### Finding the biaxial strain in the (001) plane that gives AlAs (zinc blende) the wanted mean nearest-neighbour distance

The task is to find out at which biaxial strain in the (001) plane the mean nearest-neighbour distance of AlAs (zinc blende) equals 2.409 Å, within 0.001 Å, using calculations with GFN1-xTB in tblite 0.8.0. The available settings are -3, -2, -1 and 0 %, and runs can only be done at these values.

Our first run is at 0 %. It gives 2.415 Å. Our result is too high, so we need to move the setting. We know that stretching a crystal usually moves its atoms apart. That points us to -2 %, which gives 2.403 Å. Following a straight line through the last two runs, the target should be at about -1.0 %. So we try -1 %, the nearest available setting, and get 2.409 Å. Good, that lies within the tolerance of the target value. The search ends here.